Selecting by density among crystals of two elements

The task is to identify, from 11 crystals of two elements, a crystal whose density equals 4.46 g/cm³ within 0.20 g/cm³. I proceed candidate by candidate, calculating the density with PBEsol in the unnamed code. The table below gives the mean atomic mass of every candidate, which was known before the search began.

\begin{tabular}{lrr}
\hline
candidate & structure & mean atomic mass (u) \\
\hline
Al2Ni3 & P4/mmm & 46.0 \\
Ge7Sn & P-43m & 78.4 \\
TiB2 & P6/mmm & 23.2 \\
Mo5Si3 & I4/mcm & 70.5 \\
GaN & P6\_422 & 41.9 \\
MnBr2 & CdI2 type & 71.6 \\
Hf3Si2 & P4/mbm & 118.3 \\
MgSi & Cmcm & 26.2 \\
CrO2 & rutile & 28.0 \\
LiF & wurtzite & 13.0 \\
Al3Cu & P-4m2 & 36.1 \\
\hline
\end{tabular}

Earlier results for crystals of two elements show that those with a higher mean atomic mass mostly have a higher density. I use this to guide the choice of the next candidate. I began with Ge7Sn, for which the density comes out as 5.36 g/cm³. This is too high, so I turned to a crystal with a lower mean atomic mass: Mo5Si3, whose mean atomic mass is 70.5 u. It gives 8.34 g/cm³. The result for Mo5Si3 moved away from the target, contrary to the rule of thumb, so the mean atomic mass is evidently not all that matters. I continue the search nonetheless. Since the value exceeds the target, the next candidate should have a lower mean atomic mass. I chose TiB2 (23.2 u) and obtained 4.59 g/cm³. This crystal is the one sought, and three runs were enough to find it.